Setting the strain normal to the plane of LiNbO2 (P6_3/mmc) by adjusting the biaxial strain in the (11-20) plane

The question here is at which biaxial strain in the (11-20) plane the strain normal to the plane of LiNbO2 (P6_3/mmc) reaches 0.42 %, to within 0.08 %. We answer it with PBEsol calculations in VASP 6.6.1. Only the settings -2, -1, +1 and +2 % are available for runs.

The first run, at +2 %, gives −0.71 %.

As a crystal that is stretched in a plane usually gets thinner across it, and the result so far is too low, −1 % is tried next. It yields 0.38 %. The result lies within the tolerance, which ends the search after two runs.